## Matching a desired elastic constant C44 within a set of crystals of three elements

Among 12 crystals of three elements, I looked for one with an elastic constant C44 of 88.7 GPa within 3.0 GPa, calculating the elastic constant C44 with PET-OMat-S in UPET 0.3.1 for one candidate at a time.

The following table gives the previously calculated volume per atom for each candidate.

| candidate | structure | volume per atom (Å³) |
|---|---|---|
| CaZnTe2 | R-3m | 28.5 |
| TiCo2Mo | Heusler | 13.5 |
| TaCrAl10 | P312 | 15.6 |
| HfRuN2 | P4/mmm | 10.8 |
| Nb2Co9W | R3m | 11.9 |
| InBSb2 | P-4m2 | 26.5 |
| TaAl10Re | P312 | 15.6 |
| TaAl2Ni | I-4m2 | 14.7 |
| Mn6SnBi | P-6m2 | 13.8 |
| KMgF3 | cubic perovskite | 13.3 |
| Nb4FeS8 | F-43m | 19.6 |
| Sc4GaN5 | I4/m | 11.3 |

Within crystals of three elements, earlier calculations show that the elastic constant C44 mostly moves against the volume per atom, such that a larger volume per atom means a lower elastic constant C44. The search followed this trend. The search opened with KMgF3, which yielded 43.7 GPa. With the result too low, I selected HfRuN2, which has a smaller volume per atom of 10.8 Å³. It yielded 86.9 GPa. With this result inside the tolerance, I identified this crystal as the one sought.